## AlGa3Sb4 (P-43m): reaching a set density by adjusting biaxial strain in the (110) plane

My target is a density of 5.159 g/cm³ for AlGa3Sb4 (P-43m), with a tolerance of 0.010 g/cm³. I vary the biaxial strain in the (110) plane and calculate each setting with PBE in VASP. I can only run calculations at the following settings: -3.6, -2.4, -1.2 and 0 %.

My first calculation was at 0 %. The result is 4.996 g/cm³.

The value so far was too low. Since stretching a crystal usually lowers its density, I moved to -2.4 %, on the side this points to, and obtained 5.165 g/cm³. That is close enough to the target of 5.159 g/cm³, and the search ends here.